We searched for the biaxial strain in the (001) plane that gave TiN (rock salt) a density of 5.34 g/cm³, within 0.01 g/cm³. The calculations used PET-OMAD-S in UPET 0.3.1. The available settings were 0, +0.75, +1.5 and +2.25 %. No others could be used.

A first run at 0 % came out at 5.54 g/cm³. Stretching a crystal usually lowers its density. The value so far was too high, so this fixed the side to search. We ran +1.5 % and obtained 5.41 g/cm³. Fitting a straight line to the last two points gave about +2.31 %. At +2.25 %, the nearest available setting, the value was 5.34 g/cm³. That met the tolerance. The search was over after three runs.